## Finding the strain along [110] under uniaxial stress that gives Ba2TiSnO6 (P4/mmm) the wanted mean nearest-neighbour distance

This section asks which strain along [110] under uniaxial stress gives Ba2TiSnO6 (P4/mmm) a mean nearest-neighbour distance of 2.207 Å, within 0.001 Å. Each run is a PET-OMat-S calculation in UPET 0.3.1. We can run calculations at 0, +1.5, +3 and +4.5 %, and at no other settings.

The first run, at +3 %, gives 2.203 Å. So far the value is too low. Since stretching a crystal usually moves its atoms apart, the next run moves to the side that this points to, with +4.5 %, and gives 2.209 Å. Settings +3 % and +4.5 % are neighbours, and the target of 2.207 Å lies between their results. Both are outside the tolerance, so the search ends here without success. Of the two, +4.5 % is closer, at 2.209 Å. Joining the two results with a straight line suggests the target would be reached at about +4.0 %.